Which of 12 crystals that contain oxygen has a density of 4.274 g/cm³, within 0.080 g/cm³? The candidates are calculated one by one with BEEF-vdW in VASP.

The known mean atomic masses of the candidates are listed in the table below.

```
candidate  structure  mean atomic mass (u)
Y3InO          Pm-3m                  79.5
Ta2O5           C2/c                  63.1
ZrO2          P2_1/c                  41.1
CO2             Pnma                  14.7
Ca2NbAlO6      Fm-3m                  29.6
CaBiAsO6        P312                  46.7
V2O5            C2/c                  26.0
LaYSi2O7          C2                  36.0
BaNaZr2O6     P4/mmm                  43.9
SrCu2O3         Cmmm                  43.8
CaPd4O8         R-3m                  45.7
Y3ScO          Pm-3m                  65.5
```

Earlier results for crystals that contain oxygen show that those with a higher mean atomic mass mostly have a higher density. This guides the choice of candidates.

For Y3ScO, the first candidate, the calculated density is 4.683 g/cm³. As the value exceeds the target, the next candidate is chosen with a lower mean atomic mass. This is CaBiAsO6 (46.7 u), which yields 5.603 g/cm³. The result for CaBiAsO6 moved away from the target, contrary to the rule of thumb, so the mean atomic mass is evidently not the only factor. The search continues. As the value exceeds the target, the next candidate is chosen with a lower mean atomic mass. This is Ca2NbAlO6 (29.6 u), which yields 4.221 g/cm³. This crystal is the one looked for, and no further candidates need to be examined.